Adjustment of the band gap of Ca3SbAs (Pmm2) through the biaxial strain in the (001) plane

Runs at different values of the biaxial strain in the (001) plane were performed with G0W0@PBE in ABINIT in order to bring the band gap of Ca3SbAs (Pmm2) to 1.545 eV, within 0.004 eV. Prior to these calculations, all structures had been relaxed with PBE. The set of settings for which runs are possible is limited to -1, 0, +1 and +2 %.

The first calculation, at 0 %, gives 1.517 eV.

This value is too low. Since a single run does not show in which direction the setting must be changed, a second calculation is performed at +2 %, which gives 1.566 eV.

The last two runs define a straight line that meets the target near +1.1 %. The closest setting that can be used is +1 %, which gives 1.547 eV.

This result meets the target within the tolerance. The search was accordingly concluded, three runs having been made in all.

For reference, the full sequence of runs is provided in the table that follows.

| strain (%) | band gap (eV) |
|---|---|
| 0 | 1.517 |
| 2 | 1.566 |
| 1 | 1.547 |